**Which of the crystals of four elements has the band gap I was after**

Which of 9 crystals of four elements has a band gap of 2.1 eV, within 0.1 eV? I worked through them one at a time with PBEsol calculations in Quantum ESPRESSO. Before these calculations, the geometries had already been relaxed with PBE.

I started from the mean atomic mass, which is known for all candidates:

```
candidate             mean atomic mass (u)
YScSi2O7 (C2/c)                       27.5
HfCoNiSi2 (I-4m2)                     70.5
YAl2BN4 (P3m1)                        26.2
Cs2Ge2Br3Cl3 (P-4m2)                  75.7
NbV2MoO8 (Pm)                         34.9
TaNbMo2As4 (Pm)                       95.7
CoNiIr2Si4 (Pm)                       76.8
Sc3Al4InN8 (R-3m)                     29.4
Sc8AlInN10 (P-1)                      32.1
```

I chose the next candidate using a trend from earlier results: for crystals of four elements, a higher mean atomic mass mostly means a smaller band gap.

I started with YScSi2O7, which gives 4.4 eV. With the value too high, the next candidate is HfCoNiSi2, with a higher mean atomic mass (70.5 u). It yields 0.0 eV. That is too low. The next candidate has a lower mean atomic mass. It is Sc8AlInN10, at 32.1 u, and it gives 0.5 eV. The value is too low, so Sc3Al4InN8 is tried next for its lower mean atomic mass of 29.4 u. It gives 1.4 eV. After four runs, I have to stop here without a match. Going by the results so far and the rule I used to choose candidates, the crystal I'm after should have a mean atomic mass between 27.5 u and 29.4 u, but none of the candidates I haven't tried yet falls in that range. The closest I got was 1.4 eV for Sc3Al4InN8.